### Screening crystals of three elements by maximum zone-centre phonon frequency without LO shift

For 14 crystals of three elements, PET-OMAD-S calculations in UPET determine the maximum zone-centre phonon frequency without LO shift one crystal at a time until one matches 931 cm⁻¹ within 30 cm⁻¹. Each candidate comes with a known mean atomic mass, listed below.

```
candidate,structure,mean atomic mass (u)
ZrMoSi2,Pmmm,61
CaAl2C2,P-3m1,24
ReW3O12,Im-3m,58
Cu3AuSn4,C2/m,108
NbVO5,Cc,32
HfTa3Si8,Amm2,79
GeSn2Pb2,Imm2,145
Ni2BrN,P-4m2,53
Ga3In2P5,R3m,59
Nb6C5N,P-31m,53
Al3SbP2,P3m1,44
InBAs2,P-4m2,69
TaW2C,R-3m,140
Cs3LuBr6,Fm-3m,105
```

In earlier results, crystals of three elements whose mean atomic mass is higher mostly show a maximum zone-centre phonon frequency without LO shift that is lower. The choice of candidates relies on this.

For Cs3LuBr6, the first candidate, the calculation yields 161 cm⁻¹. Since the value is too low, we move to a lower mean atomic mass and calculate NbVO5 (32 u), which yields 941 cm⁻¹. With this result inside the tolerance, the search is complete.